The target was a mean nearest-neighbour distance of 2.7379 Å, within 0.0020 Å, for Ta3W4 (R3), to be reached by choosing the shear strain between [1-100] and [11-20]. The calculations were done with PBE in the unnamed plane-wave code. Runs were possible only at 0, +1.5, +3 and +4.5 %.

A first run was made at +1.5 %, giving 2.7548 Å. Since the result was too high and a single run did not show the direction, +4.5 % was tried next. The value there was 2.7212 Å.

The straight line through the two latest points met the target at about +3.0 %. At +3 %, the nearest available setting, the result was 2.7388 Å. Since this lay within the tolerance, the search was complete.

The table below gives the full list of runs described above, ordered as they were made.

```
strain (%),mean nearest-neighbour distance (Å)
1.5,2.7548
4.5,2.7212
3,2.7388
```